I looked for the biaxial strain in the (001) plane that brings the mean nearest-neighbour distance of AlFe (CsCl type) to 2.486 Å, within 0.001 Å, using PBE in GPAW and trying one setting after another. I should add that I can only run the calculations at -2, -1, 0, +1 and +2 % and at nothing in between.

My starting point was 0 %, and the result there was 2.497 Å.

Since the value was too high and stretching a crystal usually moves its atoms apart, the sensible next step was -1 %. It gave 2.490 Å.

Drawing a straight line through the last two results puts the target at roughly -1.6 %. The closest setting I could use was -2 %, and there the result was 2.484 Å.

No setting reached the target in the end. -2 % and -1 % are neighbours among the available settings, and 2.486 Å lies between their results, yet neither result falls within the tolerance. The closer of the two is -2 %, with 2.484 Å, and a straight line between them reaches the target at about -1.7 %.